Screening sheets that contain bromine for a target electron affinity

The target is an electron affinity of 5.7 eV, within 0.1 eV. There are 11 sheets that contain bromine to choose from. Each is calculated in turn with rVV10 in the unnamed plane-wave code.

The band gap of every candidate is known from earlier calculations. We list them below.

| candidate | form | band gap (eV) |
|---|---|---|
| MnNiBr2Cl2 | single layer | 0.3 |
| GeSnI2Br2 | single layer | 1.6 |
| PbBr2 | 3 layers | 2.4 |
| Ge2BrN | 2 layers | 1.0 |
| GePbI2Br2 | 3 layers | 1.9 |
| InBiI2Br4 | 2 layers | 2.0 |
| NiBr2 | single layer | 0.8 |
| MoTe4Br | single layer | 1.0 |
| NbBr2O | single layer | 0.8 |
| CrSBr | 2 layers | 0.5 |
| BiBrO | single layer | 2.3 |

Among sheets that contain bromine, a larger band gap mostly goes with a smaller electron affinity. This follows from earlier results and guides the search. For InBiI2Br4, the first candidate, the calculated electron affinity is 4.8 eV. The result is below the target. The next choice is CrSBr, with a smaller band gap of 0.5 eV. It gives 5.5 eV. This is too low, so the next candidate has a smaller band gap: MnNiBr2Cl2, with 0.3 eV. It gives 5.7 eV. The result for MnNiBr2Cl2 is 5.7 eV, which meets the target of 5.7 eV. The search needed three runs.